**A screen of films with (11-20) faces that contain sulfur for a target electron affinity**

We searched 11 films with (11-20) faces that contain sulfur for an electron affinity of 2.9 eV (within 0.1 eV). The electron affinity of each candidate was computed in turn with PBE in VASP.

Each candidate's band gap is already available from earlier calculations, and we list these values here.

```
candidate          crystal structure                   film  band gap (eV)
Pb3Se2S(11-20)                 P-3m1                  4.3 Å          1.639
Be2Cd2TeS3(11-20)               P3m1                  7.8 Å          1.643
MgZn4SeS4(11-20)                 R3m                  5.9 Å          2.605
InAgS2(11-20)                   R-3m                  7.6 Å          2.558
MnCdS2(11-20)                    R3m                  8.2 Å          0.596
LiAlS2(11-20)                    R3m                  3.8 Å          3.542
GaAuTeS(11-20)                   R3m                  4.3 Å          1.827
CdS(11-20)                  wurtzite                  8.4 Å          1.847
CdHg2Te2S(11-20)                P3m1                  6.8 Å          1.026
Ga2S3(11-20)                    R-3c                  9.3 Å          0.695
Li2Ga2Se3S(11-20)                  –  8 Å, S at the surface          1.410
```

Among films with (11-20) faces that contain sulfur, a larger band gap has mostly gone together with a smaller electron affinity in earlier results. This trend guides which candidate we try next. The first candidate is Ga2S3(11-20), with an electron affinity of 5.6 eV. To bring the result down, we pick a crystal with a larger band gap, namely LiAlS2(11-20) (3.542 eV), and obtain 2.9 eV. The result falls within the tolerance, so this is the crystal the search was after.